Which share of Se replaced by S gives Li2Se (antifluorite) a refractive index of 2.049, within 0.006? We find out by calculation with PBEsol in VASP. Runs are available only at 0, 25, 50, 75 and 100 %.

The first run, at 100 %, gives 1.994. The first run used an extreme setting. Its value is too low. Only settings on one side remain. The next run uses 75 %. It gives 2.023. A linear estimate from the last two runs points to about 53 %. The closest setting we can use is 50 %. The result there is 2.051. At 50 % the result is 2.051, close enough to 2.049. We stop here, after three runs.